Which of 13 crystals of the NiAs type has a Fermi velocity of 4.120 ×10⁵ m/s, within 0.200 ×10⁵ m/s? The Fermi velocity is calculated with PBEsol in FLEUR, one candidate at a time. Before these calculations, the structures were relaxed using PBE. Each candidate's mean atomic mass is known beforehand and given below.

| candidate | mean atomic mass (u) |
|---|---|
| RhSn | 111 |
| GaSn | 94 |
| TiSe | 63 |
| GaAs | 72 |
| NbC | 52 |
| TaP | 106 |
| MnS | 43 |
| TiTe | 88 |
| TiS | 40 |
| NiSe | 69 |
| MnBi | 132 |
| PdS | 69 |
| TiGe | 60 |

For crystals of the NiAs type, earlier results link a higher mean atomic mass mostly to a higher Fermi velocity. The next candidate is picked accordingly.

For RhSn, tried first, the Fermi velocity comes out at 7.905 ×10⁵ m/s.

To come down, the search turns to a lower mean atomic mass: GaAs (mean atomic mass 72 u) yields 8.567 ×10⁵ m/s.

The result for GaAs moved away from the target, against the rule of thumb, so mean atomic mass is not all that counts. The search continues. To come down, the search turns to a lower mean atomic mass: MnS (mean atomic mass 43 u) yields 3.413 ×10⁵ m/s.

By a straight line through the last two results, the target lies at a mean atomic mass of about 47 u, so NbC (52 u) is next: 4.251 ×10⁵ m/s.

This matches 4.120 ×10⁵ m/s within the tolerance, so this crystal is the one looked for.